## In search of the right pressure: the density of TlS (I4/mcm)

Using r2SCAN in VASP, I looked for the pressure at which the density of TlS (I4/mcm) equals 7.382 g/cm³ to within 0.070 g/cm³. I could only run the calculations at 0, 2, 4 and 8 GPa, so the answer has to come from those settings.

My first run, at 2 GPa, gives 7.794 g/cm³.
So far the value was too high. It is well established that pressure raises the density, so the next setting to try was 0 GPa, and it gave 7.344 g/cm³.
This falls within the tolerance, and I stopped there.
An interpolation between the runs suggests that exactly 7.382 g/cm³ is reached near 0.17 GPa.